# Searching crystals that contain indium for a chosen density

We have 10 crystals that contain indium. We want one whose density is 6.635 g/cm³, give or take 0.100 g/cm³. Candidates are calculated one by one with PBEsol in VASP. The mean atomic mass is already known for every candidate. It is listed below.

| candidate | structure | mean atomic mass (u) |
|---|---|---|
| InGe3C | Pm-3m | 69 |
| Ga3InP4 | Cm | 56 |
| Rb2InBiF6 | I4/m | 61 |
| LuInNi4 | F-43m | 87 |
| InSb3 | R-3m | 120 |
| GaIn3N4 | Cm | 59 |
| Ga3InN4 | Pm | 48 |
| AlIn7N8 | P3m1 | 59 |
| GaIn3N4 | I-43m | 59 |
| Rb2LiInF6 | Fm-3m | 41 |

In crystals that contain indium, mean atomic mass and density mostly move together. Those with a higher mean atomic mass tend to have a higher density. We choose with this in mind.

Rb2InBiF6 comes first. Its density is 4.823 g/cm³. Too low. The next candidate should have a higher mean atomic mass. We take InGe3C (69 u), which gives 6.701 g/cm³. This is the crystal we were looking for.